This memo records a search for the pressure at which PbTiO3 (P4mm) reaches an elastic constant C11 of 291 GPa, give or take 10 GPa. All runs use PET-OMAD-S in UPET. My runs are limited to 0, 5, 10 and 20 GPa.

A first calculation at 10 GPa yields 347 GPa.

This is above the target, but one run alone does not show the trend. The second run, at 5 GPa, gives 296 GPa. This is close enough to the target of 291 GPa, and the search ends after two runs.